The question here is which biaxial strain in the (111) plane sets the volume per atom of BaSnO3 (cubic perovskite) to 13.90 Å³, within 0.03 Å³, and we answer it with PET-MAD-S 1.6 calculations in UPET 0.3.1. The available settings are -3, -2, -1 and 0 %, and no others.

We start at -2 % and obtain 13.71 Å³. So far the result is too low, and stretching a crystal usually gives it more volume. The search therefore continues with -1 % and obtains 13.90 Å³. This lies within the tolerance of the target, so the search ends.